Which of 9 crystals with the antifluorite structure reaches a minimum optical phonon frequency of 371.45 cm⁻¹, within 7.00 cm⁻¹? We answer this with PBEsol in the unnamed code, calculating one candidate at a time.

The mean atomic mass is available in advance for every candidate and appears in the table below.

```
candidate  mean atomic mass (u)
Pd2Si                      80.3
In2Rh                     110.8
Be2Si                      15.4
Al2Au                      83.6
Ga2Pt                     111.5
In2Pd                     112.0
Ti2Co                      51.6
Co2P                       49.6
Mg2Sn                      55.8
```

The search draws on a trend from earlier results: crystals with the antifluorite structure with a higher mean atomic mass mostly have a lower minimum optical phonon frequency.

1. For Mg2Sn, the first candidate, the calculation yields 190.49 cm⁻¹.
2. That is too low, so the next candidate has a lower mean atomic mass: Be2Si, at 15.4 u. It gives 370.54 cm⁻¹.

The result falls within the tolerance of the target, so this crystal is the one sought, found after two runs.